### Finding the biaxial strain in the (001) plane at which Co3SiSn3 (Cm) reaches a target density

We sought the biaxial strain in the (001) plane at which the density of Co3SiSn3 (Cm) reaches 7.90 g/cm³, within 0.01 g/cm³, using r2SCAN calculations in VASP 6.6.1. Runs can be carried out only at -1, 0, +1 and +2 %, with no intermediate settings.

At 0 %, the initial run returns 8.01 g/cm³.

So far the value is too high. It is known that stretching a crystal usually lowers its density, and the search therefore continues with +2 %, for which we obtain 7.90 g/cm³. This agrees with the target of 7.90 g/cm³ within the tolerance, and the search therefore ends here.